Search of crystals of space group Fm-3m for a wanted longitudinal speed of sound

To find a crystal among 8 crystals of space group Fm-3m with a longitudinal speed of sound of 7.152 km/s (within 0.100 km/s), I calculated candidates one at a time using PBEsol in VASP.

Here is the volume per atom for each candidate, taken from earlier calculations:

| candidate | volume per atom (Å³) |
|---|---|
| K2NaScF6 | 15.1 |
| RbLiTa2O6 | 12.6 |
| Sr2TiMnO6 | 11.3 |
| Rb2SeCl6 | 27.5 |
| Na2TaNbO6 | 12.3 |
| Rb2TaNbO6 | 13.1 |
| K2TaNbO6 | 12.7 |
| Cs2TaNbO6 | 13.8 |

Going by earlier results for crystals of space group Fm-3m, those with a larger volume per atom mostly have a lower longitudinal speed of sound. This guides which one to try.

The first candidate is Cs2TaNbO6, and its longitudinal speed of sound comes out as 6.750 km/s. The value falls short, so the choice falls on RbLiTa2O6, which has a smaller volume per atom of 12.6 Å³. It gives 7.137 km/s. Close enough: this is the crystal that was wanted.